For Zr3Ni3Sb4 (I-43d), find the pressure that gives a density of 8.496 g/cm³, within 0.020 g/cm³. Method PBEsol, program unnamed. The settings are limited to 0, 2.5, 5 and 7.5 GPa.

Run 1, at 2.5 GPa, gives 8.648 g/cm³.

Value too high. Because pressure raises the density, the search moves to 0 GPa. Result: 8.495 g/cm³.

This lies within tolerance. No further runs are needed.